We search 13 crystals of space group P-3m1 for a mean nearest-neighbour distance of 1.6925 Å, allowing 0.0400 Å. The mean nearest-neighbour distance of each candidate is computed separately with PET-OMat-S in UPET 0.3.1.

The mean atomic masses of the candidates, known in advance, are:

| candidate | mean atomic mass (u) |
|---|---|
| Hg2SnTe2Se | 142.3 |
| BaZrP2O8 | 34.9 |
| WMo3N4 | 66.0 |
| AlCo2Ge2 | 58.0 |
| Hf5TaSi2C4 | 98.1 |
| ScAl2BiO6 | 40.4 |
| VWSb2 | 119.6 |
| TaRu9W2 | 121.5 |
| TaNbC2 | 74.5 |
| Cs2MgCdBr6 | 88.2 |
| AgAuSn2 | 135.6 |
| Ta2Nb | 151.6 |
| MnCrP2 | 42.2 |

In earlier results for crystals of space group P-3m1, the mean atomic mass and the mean nearest-neighbour distance mostly rose together, with a higher mean atomic mass matching a larger mean nearest-neighbour distance. This informs which candidate comes next.

Starting with WMo3N4, we obtain 2.1705 Å. To bring the value down, the next candidate has a lower mean atomic mass. This is BaZrP2O8 at 34.9 u, giving 1.7073 Å. This crystal falls within the tolerance and is therefore the match. The search took two runs.